### Adjusting share of In replaced by Al to reach a set density for GaIn3N4 (Cm)

For GaIn3N4 (Cm), the share of In replaced by Al that gives a density of 5.0 g/cm³, within 0.1 g/cm³, is sought here with PBE in VASP 6.6.1. Calculations can be carried out only at the following settings: 0, 33.3, 66.7 and 100 %.

At 33.3 %, the first run gives 5.9 g/cm³. This is too high, and one run does not show which way to go, so a second run is made at 100 %. It gives 3.9 g/cm³.

The last two runs, joined by a straight line, put the target near 63 %. 66.7 % is the closest available setting and gives 5.0 g/cm³. Here the result falls within the tolerance, which concludes the search.

For reference, the complete set of runs is collected here in the order they were made.

```
share replaced (%)  density (g/cm³)
33.3                            5.9
100                             3.9
66.7                            5.0
```